# Dependence of the minimum direct gap of Sc2GaN3 (P-3m1) on biaxial strain in the (0001) plane

This search determines the biaxial strain in the (0001) plane that brings the minimum direct gap of Sc2GaN3 (P-3m1) to 3.129 eV (tolerance 0.006 eV). Each run is an HSE06 calculation in VASP 6.6.1. All calculations used structures relaxed beforehand with PBEsol. Runs are available only at -1, -0.5, 0, +0.5 and +1 %.

A first calculation at +0.5 % yields 3.241 eV. Too high, but one run gives no direction. A second run at +1 % yields 3.252 eV.

The step went the wrong way. At -0.5 %, on the other side, the result is 3.179 eV. From the last two runs, a straight line places the target at roughly -1.53 %, so the nearest available setting, -1 %, is run next and gives 3.133 eV. This is within the tolerance, and the search ends.